Using MACE-MPA-0 in MACE, runs on GaIn3Te2S2 (F222) are made at several values of pressure until the lattice parameter c comes to 11.5486 Å, within 0.0600 Å. The accessible settings are limited to 0, 1.5, 3, 4.5 and 6 GPa, and the answer is therefore confined to these values.

The initial run at 0 GPa returned 11.9262 Å.
It is known that pressure usually shortens the lattice parameters. As the present value is too high, the search moved to 3 GPa, which gave 11.2300 Å.
A straight line through the last two runs reaches the target at about 1.6 GPa. The nearest available setting, 1.5 GPa, gave 11.5121 Å.
This result falls within the accepted tolerance around the target of 11.5486 Å. No further setting was tested.